# Searching films that contain bismuth for a given ionisation energy

Which of these 13 films that contain bismuth has an ionisation energy of 3.8 eV? We accept anything within 0.2 eV and check candidates one by one with PBE calculations in Quantum ESPRESSO.

Earlier calculations give us the mean nearest-neighbour distance of every candidate, as listed here:

| candidate | crystal structure | film | mean nearest-neighbour distance (Å) |
|---|---|---|---|
| TlBi(110) | zinc blende | 5.0 Å | 2.9977 |
| CsRb2Bi(0001) | – | 12 Å, Cs at the surface | 3.8709 |
| In2BiAs(110) | – | 10 Å, As at the surface | 2.7771 |
| SrBiBrO2(100) | Cmcm | 11.7 Å | 2.4205 |
| In2BiSb(11-20) | – | 7 Å, Bi at the surface | 2.8965 |
| Ga5BiSb4(11-20) | R3m | 6.6 Å | 2.6967 |
| NbSi2BiO8(100) | I-4m2 | 10.3 Å | 1.7346 |
| Ba2TaBiO6(010) | C2/m | 12.2 Å | 2.1403 |
| BiSb(010) | P2_1/m | 11.2 Å | 2.9142 |
| K5Ca2Bi3(100) | I4/mmm | 11.3 Å | 3.4345 |
| BiAsO4(001) | I4_1/a | 11.9 Å | 1.8523 |
| AlInBi2(11-20) | R-3m | 4.3 Å | 2.8308 |
| Ga2BiP(11-20) | R3m | 4.2 Å | 2.4352 |

Among films that contain bismuth, earlier results show that a larger mean nearest-neighbour distance mostly comes with a lower ionisation energy. This guides which candidate we try next.

We begin with Ga2BiP(11-20). The calculation gives 4.9 eV.

The result exceeds the target, so a larger mean nearest-neighbour distance is needed. BiSb(010) has 2.9142 Å and gives 4.5 eV.

From the last two results, a straight line says we need a mean nearest-neighbour distance of roughly 3.7524 Å. Among the remaining crystals, CsRb2Bi(0001) is nearest with 3.8709 Å. Its result is 1.9 eV.

A straight line through the two latest results crosses the target at a mean nearest-neighbour distance of about 3.1718 Å. So we pick TlBi(110), with 2.9977 Å, and get 4.3 eV.

A straight line through the last two results puts the target at a mean nearest-neighbour distance of about 3.1796 Å. Of the crystals left, K5Ca2Bi3(100) comes closest with 3.4345 Å, and it gives 2.6 eV.

Here is where the search stops. The rule that guided us, together with everything computed so far, puts the mean nearest-neighbour distance we need somewhere between 2.9977 Å and 3.4345 Å, and none of the remaining candidates lies in that range. The nearest result came from TlBi(110), with 4.3 eV, compared with the target of 3.8 eV.